Which of 13 films that contain calcium has an ionisation energy of 4.4 eV, within 0.2 eV? The ionisation energy is calculated with PBEsol in GPAW, one candidate at a time.

For each candidate, the band gap comes from earlier calculations. They are listed below.

```
candidate         crystal structure                     film  band gap (eV)
Ca2BrN(11-20)                  R-3m                    3.7 Å          1.108
Ca3Mo3Se4O8(001)                  –   8 Å, Se at the surface          0.925
CaCl2(110)                 fluorite                    9.4 Å          4.559
SrCaF4(101)                  P4/mmm                    9.7 Å          6.480
CaH2(110)                  fluorite                   11.4 Å          0.545
Sr2Ca2H7F(010)                    –   14 Å, F at the surface          2.740
Ba2CaMoO6(110)                Fm-3m                    8.9 Å          1.880
CaMgO2(10-10)                  R-3m                    3.7 Å          2.468
SrCaO2(11-20)                 P-6m2                    3.4 Å          0.750
Rb2CaH3Br(001)                    –  15 Å, Br at the surface          3.391
CaMgS2(001)                       –  10 Å, Ca at the surface          2.466
BaCa2F6(10-10)                P-3m1                    7.0 Å          5.900
CaSe(001)                 rock salt                    8.8 Å          2.140
```

Earlier results for films that contain calcium show a pattern. Those with a larger band gap mostly have a higher ionisation energy. That helps steer the search.

Starting with CaCl2(110), we get 6.3 eV. The result is too high. The next pick is CaMgO2(10-10), with a smaller band gap of 2.468 eV. It returns 4.4 eV. This crystal is the one the search was looking for.